The aim was to find the biaxial strain in the (0001) plane that brings the mean nearest-neighbour distance of MgZnO2 (R-3m) to 2.151 Å, within 0.002 Å. The calculations used PBE in Quantum ESPRESSO. Only the settings -1.5, -0.75, 0, +0.75 and +1.5 % can be computed.

At -0.75 %, the first calculation gave 2.127 Å. So far the result is too low. It is known that stretching a crystal usually moves its atoms apart. The search therefore moves to +0.75 %. There the value is 2.144 Å. Drawing a straight line through the last two results gives about +1.37 % for the target. The closest setting available, +1.5 %, gave 2.152 Å. This run, at +1.5 %, gave 2.152 Å and met the target. In total, the search took three runs.